Calculations with PBE in CP2K 2026.2 were used to find the pressure at which MgCdS2 (R-3m) has a volume per atom of 18.8 Å³, within 0.1 Å³. Only the settings 0, 4, 8 and 12 GPa can be computed.

The starting point was 12 GPa, which gave 17.4 Å³. So far the result is too low. It is known that pressure lowers the volume per atom. The search therefore moves to 8 GPa. There the value is 18.0 Å³. The last two runs define a straight line that meets the target at roughly 2.7 GPa. The nearest setting we could use was 4 GPa, and it gave 18.8 Å³. This lies within the tolerance of the target value. No further runs are needed.